Finding the strain along [0001] under uniaxial stress that gives Ta2C (CdI2 type) a chosen volume per atom

The task: find the strain along [0001] under uniaxial stress at which the volume per atom of Ta2C (CdI2 type) comes to 14.012 Å³, within 0.010 Å³. The runs use MACE-MPA-0 in MACE. For this search, the available settings are 0, +1, +2 and +3 %. Values in between cannot be calculated.

First try: +1 %. This gives 13.879 Å³.

We know that stretching a crystal usually gives it more volume. The current value is too low. This points to +3 % as the next setting. The result is 14.012 Å³.

This is within the tolerance. The search ends.